Take MoS2 (P6_3/mmc). Which isotropic strain gives it a pressure of -3.4 GPa, to within 0.4 GPa? We'll find out by running PBE+D3(BJ) in the unnamed plane-wave code. The choices are +0.6, +1.2, +2.4 and +3 %. Those are the only settings we can run.

First run: +2.4 %. Result: -4.6 GPa.

Our value is too low. Because compressing the lattice raises the pressure, the next step is +0.6 %. It gives -1.3 GPa.

The straight line through the last two results reaches the target near +1.75 %. So next is +1.2 %, the closest we have. That gives -2.5 GPa.

We cannot meet the target of -3.4 GPa with any setting. The two neighbours +1.2 % and +2.4 % bracket it. Each one misses. The closer one is +1.2 %, at -2.5 GPa. Straight-line interpolation gives about +1.71 %.